Finding the thickness of a hydrogen-capped film with (110) faces that gives Sn (diamond) a set ionisation energy

Goal: an ionisation energy of 4.551 eV ± 0.020 eV for Sn (diamond), by varying the thickness of a hydrogen-capped film with (110) faces. Calculations: LDA, the unnamed code. The calculations can be run at 4.7, 7.1, 9.5 and 11.8 Å and at no other setting.

Start at 9.5 Å, which gives 4.627 eV. Too high, but which way to go is not yet known. At 11.8 Å: 4.565 eV. This lies within the tolerance. Done after two runs.